Which of 15 crystals that contain zinc has a density of 5.390 g/cm³, within 0.080 g/cm³? The density is calculated with revPBE+D3 in SIESTA, one candidate at a time. The table below gives the known mean atomic mass of each candidate.

| candidate | mean atomic mass (u) |
|---|---|
| ZnBe2CdTe2Se2 (Cm) | 76.1 |
| ZnSnO2 (P4/nmm) | 54.0 |
| ZnBe2CdTe3Se (Cm) | 82.2 |
| Mg6ZnCdS8 (Cmmm) | 36.3 |
| Zn3HgSe4 (P-43m) | 89.1 |
| ZnS (P6_3mc) | 48.7 |
| MgZnO2 (Pmn2_1) | 30.4 |
| ZnSe (zinc blende) | 72.2 |
| ZnBe2CdTe4 (Cm) | 88.3 |
| Zn2CdTe3 (C222_1) | 104.3 |
| MgZnO2 (R3m) | 30.4 |
| Zn6Te2SeS3 (P31m) | 68.6 |
| ZnCdO2 (P-4m2) | 52.4 |
| Zn3TeSeS (P3m1) | 72.5 |
| Mg2Zn3Te4Se (Imm2) | 83.4 |

Earlier results for crystals that contain zinc show that those with a higher mean atomic mass mostly have a higher density. This guides the choice of the next candidate.

Mg6ZnCdS8 is calculated first. Its density is 3.329 g/cm³. The result lies below the target. The next candidate therefore has a higher mean atomic mass: Zn3HgSe4, at 89.1 u, which gives 6.234 g/cm³. The last two results, joined by a straight line, point to a mean atomic mass of about 73.8 u. Running Zn3TeSeS (72.5 u), the nearest remaining, gives 5.191 g/cm³. According to a straight line through the last two results, a mean atomic mass of about 75.7 u should meet the target. The closest of the remaining crystals is ZnBe2CdTe2Se2, with 76.1 u, which gives 5.394 g/cm³. The search ends here, as this crystal is the one that was looked for.